Using rVV10 in the unnamed code, we look for the biaxial strain in the (0001) plane at which the in-plane stress of Hf3VS8 (P-3m1) equals 1.4 GPa to within 0.3 GPa. Keep in mind that calculations are available only at -2, -1, +1 and +2 %, so the answer has to be one of these settings.

The first run, at +2 %, gives 2.8 GPa. So far the result is too high. Recall that more stretching needs more tensile stress. Following that, we try −1 % next and obtain −1.5 GPa.

Fitting a straight line to the last two results suggests +1.0 %. Rounding to the nearest available setting, we run +1 % and get 1.4 GPa. This meets the target of 1.4 GPa within the tolerance, so no further runs are needed.

To close, the table shows all runs in the order in which they were made.

```
strain (%),in-plane stress (GPa)
2,2.8
-1,-1.5
1,1.4
```